## Setting the volume per atom of SrMnBi2 (I4/mmm) by pressure

For SrMnBi2 (I4/mmm), the pressure is sought that brings the volume per atom to 28.6 Å³, within 0.2 Å³, using PBEsol calculations in CP2K. Only the settings 0, 1.5, 3 and 6 GPa can be computed.

At 0 GPa, the first run yields 29.9 Å³. So far the result is too high. Because pressure lowers the volume per atom, the search moves to 1.5 GPa. The result there is 28.7 Å³. The result lies close enough to 28.6 Å³, within the tolerance, and the search is complete.